## Using biaxial strain in the (0001) plane to steer Cd5HgSe4S2 (P3m1) toward a chosen volume per atom

Target: a volume per atom of 29.29 Å³ for Cd5HgSe4S2 (P3m1), with a tolerance of 0.04 Å³. The setting to vary is the biaxial strain in the (0001) plane, and the calculations use PBE in Quantum ESPRESSO. The settings available for the runs are 0, +0.8, +1.6 and +2.4 %, and no others.

We start at +2.4 % and get 29.55 Å³. Because stretching a crystal usually gives it more volume and the current value is too high, the next setting to try is +0.8 %. This yields 29.01 Å³. A linear estimate based on the last two runs gives +1.63 %. Next is +1.6 %, the closest available setting, with a result of 29.28 Å³. That is within the tolerance, and the search ends after three runs.